Here we look for a crystal with a formation energy of -1.6919 eV/atom, within 0.0700 eV/atom, among 12 crystals that contain hafnium. One candidate at a time is calculated with SevenNet-0 using SevenNet. The table below collects the mean nearest-neighbour distance for all candidates, known from earlier calculations.

\begin{tabular}{lrr}
\hline
candidate & structure & mean nearest-neighbour distance (Å) \\
\hline
HfTiSi2O8 & I-4 & 1.737 \\
HfSi2SnO8 & Fmm2 & 1.725 \\
Hf3NbO8 & Amm2 & 2.053 \\
Zr3HfN4 & Cmmm & 2.278 \\
ZrHf2O6 & I4/mmm & 2.204 \\
ZrHf3S8 & P-42m & 2.547 \\
HfGeO4 & Pnc2 & 1.900 \\
ZrHf2CN2 & C2 & 2.275 \\
KSrHf2O6 & P4/mmm & 2.245 \\
Hf3AlC & Pm-3m & 2.430 \\
Zr5Hf2N7 & R-3m & 2.281 \\
Mg2HfGeO6 & R3 & 1.982 \\
\hline
\end{tabular}

Since earlier results for crystals that contain hafnium show that a larger mean nearest-neighbour distance mostly comes with a higher formation energy, the mean nearest-neighbour distance gives us a hint about where to look.

1. We begin with HfTiSi2O8. Its calculated formation energy is -2.9410 eV/atom.
2. That falls short, so the next candidate is ZrHf2O6, with a larger mean nearest-neighbour distance of 2.204 Å. Its result is -3.4424 eV/atom.
3. This time the rule of thumb did not hold: ZrHf2O6 took us further from the target. Clearly the mean nearest-neighbour distance is not the only factor, so we go on. Because the result is too low, we choose ZrHf3S8, whose mean nearest-neighbour distance of 2.547 Å is larger. Its result is -1.3914 eV/atom.
4. Next, we draw a straight line through the last two results. It meets the target near a mean nearest-neighbour distance of 2.497 Å, so we take Hf3AlC, the closest remaining candidate at 2.430 Å, and get -0.6529 eV/atom.
5. Contrary to expectation, Hf3AlC moved the result away from the target. The mean nearest-neighbour distance alone does not decide the outcome, and the search goes on. Because the result is too high, we choose KSrHf2O6, whose mean nearest-neighbour distance of 2.245 Å is smaller. Its result is -2.9833 eV/atom.
6. Using a straight line through the two latest results, the estimate is a mean nearest-neighbour distance of about 2.348 Å. Of the candidates left, Zr5Hf2N7 (2.281 Å) is closest, and its result is -1.7324 eV/atom.

This is the crystal we were looking for, so the search is finished.